Reaching a wanted density in Mn6NiIrN2 (P4/mmm) by adjusting the pressure

For Mn6NiIrN2 (P4/mmm), we look for the pressure that brings the density to 10.133 g/cm³, allowing a deviation of 0.020 g/cm³, and we do so by running PBEsol calculations in VASP 6.6.1. We should keep in mind that runs are possible only at 0, 2.5, 5 and 10 GPa.

We begin at 0 GPa, where the calculation yields 10.040 g/cm³. We know that pressure raises the density. With the current value too low, this points us toward 2.5 GPa, and the run there gives 10.119 g/cm³. This meets the target of 10.133 g/cm³ within the tolerance, which brings the search to an end.